Task: find which of 14 crystals that contain magnesium has a maximum zone-centre phonon frequency without LO shift of 780.2 cm⁻¹, within 10.0 cm⁻¹. The maximum zone-centre phonon frequency without LO shift is calculated for one candidate at a time with PET-OMAD-S in UPET. For guidance, the mean atomic mass of each candidate is known and tabulated here.

| candidate | structure | mean atomic mass (u) |
|---|---|---|
| MgAgAuSn | F-43m | 112.0 |
| LiMg2Pt | P6_3/mmc | 62.7 |
| MgZnAg2 | Heusler | 76.4 |
| MgCd2TeS2 | P3m1 | 73.5 |
| MgSiAsP | I2_12_12_1 | 39.6 |
| MgAuPd6 | P4/mmm | 107.5 |
| Mg2Ge | P4/nmm | 40.4 |
| MgPb4TeSe4 | R3m | 129.7 |
| MgCd2Se3 | I-4m2 | 81.0 |
| MgSiO3 | R-3 | 20.1 |
| Mg2BeAsP | P3m1 | 32.7 |
| MgInNi2 | Heusler | 64.1 |
| Mg2Hg2Te3Se | Fmm2 | 113.9 |
| MgPb2Se3 | P-3m1 | 112.6 |

In earlier results for crystals that contain magnesium, mean atomic masses and maximum zone-centre phonon frequencies without LO shift mostly moved in opposite directions: a higher mean atomic mass, a lower maximum zone-centre phonon frequency without LO shift. This trend guides the selection here.

Run 1: Mg2BeAsP, 391.9 cm⁻¹. This is too low, so a crystal with a lower mean atomic mass is next: MgSiO3, with 20.1 u. It gives 774.0 cm⁻¹. This crystal meets the target, and no further candidates need to be checked.